**Screening of crystals of two elements for a target maximum zone-centre phonon frequency without LO shift**

The question addressed is which of 14 crystals of two elements has a maximum zone-centre phonon frequency without LO shift of 162.95 cm⁻¹, within 20.00 cm⁻¹. The maximum zone-centre phonon frequency without LO shift is calculated one candidate at a time with PET-OMAD-S in UPET.

Values of volume per atom from earlier calculations are given below for each candidate.

```
candidate  structure  volume per atom (Å³)
WAs           I4_1md                 15.98
PdSb       NiAs type                 20.17
Ge3Pb            R3m                 27.20
NiH        rock salt                  6.18
LiLa       CsCl type                 27.86
YZn        CsCl type                 21.83
SnSb          P4/mmm                 28.20
Hg3Sn           C2/m                 24.69
ZrO2        I4_1/amd                 14.16
NbP2          P6/mmm                 14.36
Ta3Nb           Cmmm                 17.64
BiF3           Fm-3m                 11.54
SrTe       rock salt                 36.06
YSi             Cmcm                 21.05
```

For crystals of two elements, it is known from earlier results that a larger volume per atom mostly goes with a lower maximum zone-centre phonon frequency without LO shift. Candidates are chosen with this in mind. A first calculation was made for BiF3, giving 344.86 cm⁻¹. That is too high, so the next candidate should have a larger volume per atom: PdSb, with a volume per atom of 20.17 Å³. It gives 197.60 cm⁻¹. Drawing a straight line through the last two results gives a volume per atom of about 22.20 Å³ for the target. Among those left, YZn (21.83 Å³) is nearest, and it yielded 148.42 cm⁻¹. With this result, the crystal sought is identified, and the search is stopped.